## Worked problem: a target band gap among crystals of space group Cm

The task is to find, among 13 crystals of space group Cm, one with a band gap of 0.51 eV within 0.09 eV. Each candidate is calculated in turn with PBEsol+D3 in GPAW. The crystal structures were relaxed beforehand with another method, PBEsol. For all candidates, the mean atomic mass is given below:

```
candidate    mean atomic mass (u)
In3SbAsP                     95.4
Ga2Sb2As3P                   79.8
AlGa5P5N                     45.4
AlGa5P3N3                    42.5
Sn4Se3S5                     72.7
Al6SbAs4P                    51.2
AlGa5N6                      38.3
Si2GeSnC2                    45.3
AlGa5P6                      46.8
Al2Ga3InSb6                  92.4
AlGa5As3P3                   57.8
Zn2Al3InO8                   32.5
Al7GaSb4As4                  65.3
```

Among crystals of space group Cm, a higher mean atomic mass has mostly gone with a smaller band gap in earlier results, so the search uses this as a guide. First comes AlGa5P6. Its band gap is 1.43 eV. Since the value is too high, the search moves to a higher mean atomic mass. The choice is Al7GaSb4As4 (65.3 u), which gives 0.46 eV. Here the crystal meets the target of 0.51 eV, and no further candidates need checking.